Films with (11-20) faces: matching a target ionisation energy

Target: an ionisation energy of 4.837 eV, within 0.060 eV. The candidates are 17 films with (11-20) faces. Their ionisation energy is calculated one by one with PBE+D3(BJ) in SIESTA. Before these calculations, the structures had been relaxed with PBE.

Earlier calculations give the band gap of each candidate. The table lists them.

| candidate | crystal structure | film | band gap (eV) |
|---|---|---|---|
| ZnCdTe2(11-20) | P3m1 | 9.0 Å | 1.949 |
| Ga2In3As3P2(11-20) | R3m | 8.4 Å | 1.218 |
| Al2Ga3As5(11-20) | R3m | 4.1 Å | 1.810 |
| Zn2SeS(11-20) | P3m1 | 3.9 Å | 3.370 |
| Zn4CdTeS4(11-20) | R3m | 4.0 Å | 2.907 |
| Al2Ga3As4P(11-20) | R3m | 8.1 Å | 1.203 |
| AlGaPN(11-20) | R3m | 3.5 Å | 2.512 |
| LaAgO2(11-20) | P6_3/mmc | 3.8 Å | 2.939 |
| In4SbAs3(11-20) | P3m1 | 8.9 Å | 1.015 |
| MgAlInO4(11-20) | R3m | 8.3 Å | 1.764 |
| SiSnC2(11-20) | P3m1 | 8.4 Å | 0.334 |
| BeCdTeSe(11-20) | P3m1 | 6.2 Å | 2.105 |
| Al3GaAs3P(11-20) | R3m | 8.0 Å | 1.217 |
| Mg3ZnO4(11-20) | R-3m | 6.0 Å | 1.461 |
| AlGaCu2O4(11-20) | P-3m1 | 7.4 Å | 0.969 |
| Zn3CdS4(11-20) | P3m1 | 9.8 Å | 2.430 |
| Mg2ZnCdO4(11-20) | R3m | 7.8 Å | 1.339 |

The candidates are films with (11-20) faces. For such films with (11-20) faces, earlier results link a larger band gap with a higher ionisation energy in most cases. The choice relies on this link.

BeCdTeSe(11-20) is calculated first. Its ionisation energy is 5.706 eV. Too high. The next pick is AlGaCu2O4(11-20), whose band gap is smaller, at 0.969 eV. The result is 4.851 eV. It matches the target of 4.837 eV. The search stops after two runs.